## Pressure as a control parameter for the density of W2Se3S (P-3m1)

Calculations with PBE+D3(BJ) in GPAW are used to find the pressure at which the density of W2Se3S (P-3m1) is 9.429 g/cm³, within 0.010 g/cm³. Only the settings 0, 0.5, 1 and 1.5 GPa are accessible to the calculations.

At 0 GPa, the first calculation yields 9.191 g/cm³. The current value is too low. It is known that pressure raises the density. The search therefore moves to 0.5 GPa, which yields 9.278 g/cm³. The straight line through the two most recent results meets the target at roughly 1.37 GPa. At 1.5 GPa, the nearest setting that can be used, the calculation gives 9.432 g/cm³. Since this is within the tolerance, the search terminates here, having required three runs.